For MgGeN2 (R-3m), I searched for the biaxial strain in the (0001) plane that gives a band gap of 2.0 eV within 0.1 eV, using calculations with PW91 in VASP. I could only run the calculations at -1.5, 0, +1.5 and +3 %.

I began with a run at 0 %, which gave 2.2 eV.

With the value too high and only one point so far, I needed a second run to see the trend. At +3 % I got 1.7 eV.

From a linear estimate based on the last two runs, the target should be at about +1.2 %. I ran the closest available setting, +1.5 %, and got 2.0 eV.

That is close enough to the target of 2.0 eV, and the search ended after three runs.